We search 10 crystals of the Cu3Au type for one whose Debye temperature equals 331.93 K within 8.00 K. Each candidate in turn gets a calculation with SevenNet-l3i5 in SevenNet.

For each candidate, the volume per atom is already known from earlier calculations:

| candidate | volume per atom (Å³) |
|---|---|
| Au3Pt | 17.3 |
| Ag3Pt | 17.3 |
| Cu3Pt | 12.9 |
| Ni3Ir | 11.6 |
| SrCa3 | 45.4 |
| ZrPt3 | 16.7 |
| FeIr3 | 13.8 |
| NbIr3 | 15.2 |
| ZrCo3 | 13.2 |
| TiPd3 | 15.2 |

The choice follows a trend from earlier results for crystals of the Cu3Au type: those with a larger volume per atom mostly have a lower Debye temperature.

A first calculation for Ag3Pt yields 231.29 K.

The result lies below the target. We therefore turn to Ni3Ir, whose volume per atom of 11.6 Å³ is smaller, and obtain 397.96 K.

From a straight line through the last two results, the target corresponds to a volume per atom of about 13.9 Å³. Of the crystals left, FeIr3 (13.8 Å³) fits best and returns 375.60 K.

A larger volume per atom should bring the value down, so we try ZrPt3 (16.7 Å³) and find 260.14 K.

A smaller volume per atom should raise the value, so we try NbIr3 (15.2 Å³) and find 327.67 K.

This crystal is therefore the one the search looks for.